# Screening of films with (11-20) faces for a target surface energy

Which of 10 films with (11-20) faces has a surface energy of 3.41 J/m², within 0.10 J/m²? The surface energy is calculated with PBEsol in Quantum ESPRESSO, one candidate at a time. Each candidate's mean nearest-neighbour distance, as found in earlier calculations, appears in the table below.

```
candidate	crystal structure	film	mean nearest-neighbour distance (Å)
ZrNbCN(11-20)	P3m1	7.8 Å	2.1331
Al2AsP(11-20)	R3m	9.9 Å	2.3679
Ba3NaN(11-20)	P6_3/mmc	12.5 Å	2.9824
LiBiO3(11-20)	R-3c	5.4 Å	1.9904
LiNbO3(11-20)	R3c	5.1 Å	1.8520
GePb4Te4Se(11-20)	R3m	6.6 Å	2.8386
CdHg2S3(11-20)	P3m1	8.3 Å	2.4712
MoB2(11-20)	R-3m	7.5 Å	1.8950
CdHgS2(11-20)	R3m	8.3 Å	2.4720
GaInN2(11-20)	R3m	10.1 Å	1.9600
```

Among films with (11-20) faces, a larger mean nearest-neighbour distance has mostly gone with a lower surface energy in earlier results, and the search uses this as a guide.

1. The first candidate is CdHg2S3(11-20), with a surface energy of 0.28 J/m².
2. The value is too low. With a smaller mean nearest-neighbour distance of 1.8950 Å, MoB2(11-20) is next and gives 3.39 J/m².

This crystal meets the target of 3.41 J/m² within the tolerance and is the one that was looked for.